We want the mean nearest-neighbour distance of MoSi2 (I4/mmm) to be 2.544 Å, within 0.003 Å, and vary the thickness of a film with (001) faces to get there. The calculations use PET-MAD-S 1.6 in UPET. The available settings are 3.9, 7.8, 11.7 and 15.6 Å. Runs at other values are not possible.

A first calculation at 7.8 Å gives 2.517 Å. Too low. One run alone does not tell which way to move, so a second run follows at 3.9 Å, giving 2.494 Å. Wrong direction. A run at 11.7 Å, on the opposite side, gives 2.538 Å. That moved toward the target without reaching it. Going further, to 15.6 Å, gives 2.546 Å. This is within the tolerance, so the search stops here.